Which of these 16 films that contain indium has an ionisation energy of 5.235 eV, within 0.050 eV? We find out by calculating ionisation energy for one candidate after another with r2SCAN in GPAW.

Earlier calculations give us the band gap for each candidate, listed here:

```
candidate,crystal structure,film,band gap (eV)
ZnIn2Se4(101),I-42m,10.2 Å,1.44
InAlSb2(11-20),P3m1,6.7 Å,0.77
InBP2(11-20),P3m1,7.2 Å,0.86
AlInO3(11-20),R3m,9.7 Å,1.88
InI(010),Cmcm,6.2 Å,2.50
MgInBr3(001),Pnma,22.7 Å,2.30
In3AsP2(11-20),P3m1,6.3 Å,0.86
KInS2(11-20),R-3m,3.9 Å,3.18
In3AsPN(010),Cm,6.1 Å,0.96
AlInSbP(11-20),R3m,6.5 Å,0.67
GaIn2SbAs2(010),Imm2,19.3 Å,0.66
Al2In3As3P2(010),Cm,8.3 Å,1.64
InHO2(100),Pmn2_1,10.0 Å,2.18
AlInAsP(100),Pmn2_1,10.2 Å,1.43
InSb(110),zinc blende,11.5 Å,0.85
Al2InBP4(11-20),P3m1,3.8 Å,1.56
```

So to pick the next candidate, we lean on what earlier results show for films that contain indium: those with a larger band gap mostly have a higher ionisation energy.

1. First up is AlInO3(11-20): 5.874 eV.
2. Too high. Next is In3AsPN(010), whose band gap is smaller at 0.96 eV, and it gives 5.247 eV.

This crystal fits, and the search ends after two runs.